## Selection among crystals of space group P6_3/mmc by volume per atom

This section describes a search among 11 crystals of space group P6_3/mmc for one whose volume per atom equals 26.3 Å³, within 1.0 Å³. Each candidate is calculated individually with PBE+D3(BJ) in VASP 6.6.1.

The mean atomic mass is already known for each candidate and is listed in the following table.

```
candidate  mean atomic mass (u)
In                       114.82
Cd                       112.41
Ti3Al                     42.65
BaSn3                    123.37
As2Te                     92.48
Al2O3                     20.39
Ni2Si                     48.49
Ca                        40.08
Li                         6.94
WSe2                     113.93
Cs                       132.91
```

The selection of candidates is guided by earlier results for crystals of space group P6_3/mmc, in which a higher mean atomic mass mostly goes with a larger volume per atom.

The search begins with Ni2Si. Its volume per atom is calculated to be 10.6 Å³. Being below the target, this result points to a crystal with a higher mean atomic mass. Cd, whose mean atomic mass is 112.41 u, gives 21.4 Å³. This is too low, so a crystal with a higher mean atomic mass is chosen next: BaSn3, with a mean atomic mass of 123.37 u. It gives 31.0 Å³. A straight line through the last two results places the target at a mean atomic mass of about 118.00 u. Of the remaining candidates, In comes closest, at 114.82 u, and gives 26.1 Å³. This crystal is therefore the one sought, and the search ends after four runs.